Which of the crystals that contain hafnium meets a target effective electron mass?

From a pool of 10 crystals that contain hafnium, one candidate at a time is calculated with optB88-vdW in CP2K, with the goal of finding an effective electron mass of 0.9 mₑ to within 0.1 mₑ. All structures had been optimised with PBEsol before the present calculations.

The table below gives the minimum direct gap of each candidate, taken from previous calculations.

```
candidate         minimum direct gap (eV)
Hf4SeS7 (R3m)                         0.5
Rb4HfSe4 (P-43m)                      2.5
HfSi5C6 (P3m1)                        1.2
HfSiC2 (P6_3mc)                       1.1
SrSc2HfO6 (Imm2)                      3.9
Zr3HfO8 (Cmmm)                        3.4
HfSi4C5 (P3m1)                        1.1
HfO2 (P2_1/c)                         4.1
ZrHfO4 (I-4m2)                        4.4
ZrHfO4 (Pc)                           3.9
```

For crystals that contain hafnium, earlier data suggest that the effective electron mass is mostly larger where the minimum direct gap is larger, which is used to direct the search. The first candidate, Rb4HfSe4, gives an effective electron mass of 0.4 mₑ. With the value too low, a larger minimum direct gap is sought, and HfO2 (4.1 eV) is selected. It returns 1.3 mₑ. A straight line through the last two results places the target at a minimum direct gap of about 3.4 eV. Of the remaining candidates, Zr3HfO8 (3.4 eV) comes closest and gives 0.9 mₑ. This crystal therefore meets the criterion of 0.9 mₑ, and the search concludes after three runs.